At which thickness of a film with (111) faces does the ionisation energy of Cu2O (Pn-3m) come to 4.81 eV, within 0.01 eV? This is answered by PBEsol calculations carried out in SIESTA. The crystal structures were relaxed with r2SCAN before these calculations. The settings available for runs are limited to 4.8, 7.2, 9.7 and 12.1 Å.

The first run, at 4.8 Å, gives 5.20 eV.

With the end of the range already tried and found too high, the remaining settings all lay on one side. Of these, 9.7 Å was chosen next. It gave 4.81 eV.

Since the target is reached within the tolerance, the search is complete.